Target lattice parameter a for ZrHf2Pb3O9 (P4/mmm): search over pressure

For ZrHf2Pb3O9 (P4/mmm), the pressure giving a lattice parameter a of 4.03 Å within 0.01 Å is located by calculations with LDA in VASP. Runs can be performed at 0, 2.5, 5 and 10 GPa, and at no other setting.

At 0 GPa, the first run yields 4.09 Å.

It is known that pressure usually shortens the lattice parameters. As the value was too high, the search moved to 5 GPa, and the result was 4.06 Å.

From a straight line through the two latest runs, the target lies at about 10.0 GPa. The nearest setting available is 10 GPa. It gives 4.03 Å.

The result agrees with the target of 4.03 Å within the tolerance, so no further runs were made.